The task is to identify which of 12 films with (110) faces has an ionisation energy within 0.1 eV of 4.9 eV, calculating the ionisation energy with LDA in VASP 6.6.1 for one candidate at a time. Crystal structures were taken from earlier r2SCAN relaxations. Earlier calculations give the band gap of each candidate, listed below.

```
candidate	crystal structure	film	band gap (eV)
ZnCu2GeSe2S2(110)	Pmn2_1	10.0 Å	0.945
HfSiO4(110)	I4_1/amd	9.3 Å	4.367
ReMoTe2S2(110)	Imm2	10.0 Å	0.182
HfSnO4(110)	I4_1md	9.7 Å	2.340
MgZnO2(110)	P4/mmm	8.5 Å	1.276
BAs(110)	zinc blende	8.4 Å	0.369
SrF2(110)	fluorite	16.3 Å	5.631
TaAlO4(110)	I4_1md	6.9 Å	3.263
InAgSe2(110)	I-42d	10.7 Å	0.898
HfSnS4(110)	Imma	10.3 Å	1.065
KCl(110)	CsCl type	10.6 Å	4.133
GaAs(110)	zinc blende	16.0 Å	0.756
```

Earlier results show a trend for films with (110) faces. Those whose band gap is larger mostly have a higher ionisation energy, and this guides the selection.

For SrF2(110), the first candidate, the ionisation energy comes out at 6.8 eV. Too high. Next is TaAlO4(110), whose band gap is smaller at 3.263 eV. Result: 8.2 eV. Against expectation, TaAlO4(110) moves the result away from the target. The band gap is therefore not the only factor, and further candidates follow. To bring the value down, ReMoTe2S2(110) is chosen for its smaller band gap of 0.182 eV. It yields 4.8 eV. This crystal meets the target of 4.9 eV, and the search stops here.